Looking through crystals that contain vanadium for a set formation energy

Here are 12 crystals that contain vanadium. We want one whose formation energy comes to -0.4924 eV/atom, within 0.0700 eV/atom. Candidates are calculated one after another with PBE in CP2K. The mean nearest-neighbour distance of every candidate is known from previous calculations. Here they are.

| candidate | mean nearest-neighbour distance (Å) |
|---|---|
| ZrVN2 (Pmmn) | 2.1487 |
| LuVSe4 (I4_1/amd) | 2.3796 |
| VInO4 (Cmmm) | 1.9264 |
| Nb3V3GaGe (R3) | 2.5481 |
| VCrMo2N4 (P-3m1) | 2.1092 |
| HfTi2VSi4 (Pmm2) | 2.5737 |
| VWCN (R3m) | 2.0682 |
| YV2InO8 (I-4) | 1.8400 |
| VGaO4 (P-42_1m) | 1.8286 |
| ZrV3Si4 (Pm) | 2.4734 |
| Hf2VN3 (P-3m1) | 2.1850 |
| VGaSb4S10 (Cm) | 2.3830 |

The choice of candidates draws on a trend seen in crystals that contain vanadium. There, a larger mean nearest-neighbour distance mostly goes with a higher formation energy.

We start with VCrMo2N4. The calculation gives -0.6461 eV/atom. That is too low, so the next candidate should have a larger mean nearest-neighbour distance. The choice is ZrVN2, whose mean nearest-neighbour distance is 2.1487 Å. It gives -1.3654 eV/atom. Against expectation, the result for ZrVN2 drifts away from the target. So the mean nearest-neighbour distance is only part of the picture. The search carries on. A crystal with a larger mean nearest-neighbour distance is required because the result lies below the target. ZrV3Si4, with a mean nearest-neighbour distance of 2.4734 Å, is calculated next and gives -0.4802 eV/atom. This crystal matches -0.4924 eV/atom closely enough. The search is over.